**The biaxial strain in the (001) plane that gives WSe3 (P4/ncc) a chosen mean nearest-neighbour distance**

The mean nearest-neighbour distance of WSe3 (P4/ncc) should come to 2.352 Å, within 0.001 Å. The biaxial strain in the (001) plane that achieves this is sought with PBE+D3(BJ) in GPAW. At -1.5, -1, -0.5 and 0 % a run is possible, and at no other setting.

Run one: 0 %, giving 2.355 Å. Current value: too high. It is known that stretching a crystal usually moves its atoms apart. Accordingly, -0.5 % comes next and gives 2.352 Å. Close enough to 2.352 Å. The search stops after two runs.